Search over pressure for a chosen band gap of H2C9S2I2N2 (P-1)

For H2C9S2I2N2 (P-1), the pressure is varied until the band gap reaches 1.396 eV within 0.020 eV. Each run is an r2SCAN+rVV10 calculation in the unnamed code. At present, the runs are limited to 0, 2, 4 and 6 GPa.

Starting at 0 GPa gives a value of 1.519 eV. With the first run at an extreme setting and a result above the target, there is no room to go further out. The search continues with 4 GPa and obtains 1.282 eV. A straight line through the last two runs reaches the target at about 2.1 GPa. The nearest available setting is 2 GPa, which gives 1.394 eV. This is within the tolerance, so the search ends here.